# Identifying a crystal with a prescribed minimum direct gap among crystals of four elements

To find a crystal among 14 crystals of four elements whose minimum direct gap equals 3.924 eV within 0.200 eV, we calculated the minimum direct gap candidate by candidate using rVV10 in Quantum ESPRESSO.

Values of the mean nearest-neighbour distance for all candidates are available from earlier calculations and are listed below.

```
candidate	mean nearest-neighbour distance (Å)
YAl2InN4 (P-42m)	2.02
CaCdC2O6 (R-3)	1.51
PbAs2Te2Se2 (R-3m)	2.91
Ge3SnTe2Se2 (Pm)	2.74
YBi2ClO4 (P4/mmm)	2.42
InB2PN2 (Cm)	1.65
SnBiSbTe4 (R3m)	3.14
BaCaTi2O6 (P4/mmm)	2.12
ScGe2SbSe5 (P3m1)	2.77
CaMgC2O6 (R-3)	1.49
ScPbPI2 (P-6m2)	2.98
BaAlSiH (P3m1)	2.16
WMoTe3S (P3m1)	2.67
PbAs2Te2S2 (R-3m)	2.85
```

For crystals of four elements, a larger mean nearest-neighbour distance has mostly been found alongside a smaller minimum direct gap in earlier results, which informed the order in which candidates were examined.

The first candidate, YAl2InN4, gives a minimum direct gap of 1.627 eV. This is below the target, so we turned to a crystal with a smaller mean nearest-neighbour distance, namely CaMgC2O6 (1.49 Å), which gives 5.418 eV. Going by a linear estimate through the last two results, the target lies at a mean nearest-neighbour distance near 1.70 Å. Among the remaining crystals, InB2PN2 is closest with 1.65 Å, and it gives 1.572 eV. A straight line through the last two results puts the target at a mean nearest-neighbour distance of about 1.55 Å. Of the candidates left, CaCdC2O6 comes nearest, with 1.51 Å. It gives 4.043 eV. With agreement within the tolerance, this crystal is the one sought, found after four runs.